There are 14 crystals of space group P3m1 to choose from. We want one whose elastic constant C33 is 211.47 GPa, within 10.00 GPa, and we calculate one candidate at a time with MACE-MPA-0+D3(BJ) in MACE 0.3.16. The mean nearest-neighbour distance of each candidate has been calculated before. These results are collected below.

```
candidate,mean nearest-neighbour distance (Å)
Zn2TeSe,2.50
ScGaIn2As4,2.58
YScInN3,2.32
SnSeS,2.63
Mg2Cd4Te3Se3,2.68
W2Mo2SeS7,2.42
Ga2SeS,2.40
In2SeS,2.60
Si5SnC6,1.90
Be3Cd3Se5S,2.32
GaBSbP,2.16
Al2SeS,2.38
Mg2Cd4SeS5,2.50
ScAlSe3,2.47
```

Earlier results for crystals of space group P3m1 show that those with a larger mean nearest-neighbour distance mostly have a lower elastic constant C33. We use this to guide the choice.

1. We start the search with Al2SeS and obtain 25.12 GPa.
2. The value is below the target. We therefore choose Si5SnC6, which has a smaller mean nearest-neighbour distance of 1.90 Å, and obtain 471.67 GPa.
3. From the last two points, a straight line gives a mean nearest-neighbour distance of about 2.18 Å for the target. We pick GaBSbP, whose mean nearest-neighbour distance of 2.16 Å is nearest, and obtain 155.42 GPa.

The search ends here without a match. Judging by the results so far and the rule that guided the search, the wanted crystal should have a mean nearest-neighbour distance between 1.90 Å and 2.16 Å. None of the untried candidates falls in that range. The closest result came from GaBSbP, at 155.42 GPa.